**Target lattice parameter a within crystals of space group P3m1**

Looking for a lattice parameter a of 4.236 Å within 0.010 Å among 9 crystals of space group P3m1, calculating one candidate at a time with PBEsol+D3(BJ) in SIESTA 5.4.2. The mean atomic mass of each candidate is already known:

<table>
<tr><th>candidate</th><th>mean atomic mass (u)</th></tr>
<tr><td>Hg2SeS</td><td>128.1</td></tr>
<tr><td>Cd2SeS</td><td>84.0</td></tr>
<tr><td>Zn2PBr</td><td>60.4</td></tr>
<tr><td>In3P2N</td><td>70.1</td></tr>
<tr><td>InAlN2</td><td>42.5</td></tr>
<tr><td>MgCdS2</td><td>50.2</td></tr>
<tr><td>BiSbTe2</td><td>146.5</td></tr>
<tr><td>Zn3HgTe2Se2</td><td>101.2</td></tr>
<tr><td>AlIn2As3</td><td>80.2</td></tr>
</table>

For crystals of space group P3m1, past results show mean atomic mass and lattice parameter a mostly rising together: a higher mean atomic mass, a larger lattice parameter a. That steers the search. Run 1 is Zn3HgTe2Se2, and the lattice parameter a comes out as 4.195 Å. That falls short. Trying a higher mean atomic mass with Hg2SeS (128.1 u) gives 4.239 Å. This is the crystal we were looking for, found after two runs.